Calculations with PET-OMAD-S in UPET locate the pressure that brings the maximum zone-centre phonon frequency without LO shift of KLiH2S2 (P-4m2) to 2418 cm⁻¹, within 9 cm⁻¹. The runs are restricted to 0, 4, 8, 12 and 16 GPa.

At 4 GPa the result is 2499 cm⁻¹.

The result exceeds the target, and a single run fixes no direction, so a trial at 0 GPa is made, giving 2536 cm⁻¹.

By a straight line through the two latest runs, the target lies at about 12.8 GPa, so 12 GPa is next, giving 2398 cm⁻¹.

With the target bracketed by 4 GPa and 12 GPa, a run at 8 GPa yields 2422 cm⁻¹.

As this lies within the tolerance, no further runs are needed. The search took four runs.